**Tuning the mean nearest-neighbour distance of ScRu (CsCl type) by share of Ru replaced by Al**

Runs with PBEsol in Quantum ESPRESSO determine at which share of Ru replaced by Al the mean nearest-neighbour distance of ScRu (CsCl type) comes to 2.8928 Å, within 0.0080 Å. No settings other than 0, 25, 50, 75 and 100 % are available for runs.

The search starts at 25 %, with a result of 2.7771 Å.

The result lies below the target, and a single run gives no direction. The run at 50 % gives 2.8170 Å.

Taking the last two runs as a straight line, the target falls at about 97 %. The closest setting available, 100 %, yields 2.8938 Å.

This meets the target within the tolerance. The search ends after three runs.